We want to know at which strain along [11-20] under uniaxial stress the band gap of CdH2O2 (P-3m1) comes to 1.545 eV, allowing a deviation of 0.005 eV. Calculations with rev-vdW-DF2 in VASP 6.6.1 give the answer. You may choose only among 0, +1.5, +3 and +4.5 %, since no other settings can be run.

We start at 0 %. This gives 1.611 eV.

The first run was made at an extreme setting, and the result was above the target. This leaves settings on one side only. We therefore try +1.5 % next and obtain 1.578 eV.

The last two runs define a straight line, which crosses the target at about +3.0 %. At +3 %, the nearest available setting, the result is 1.543 eV.

This is within the tolerance, so the search ends after three runs.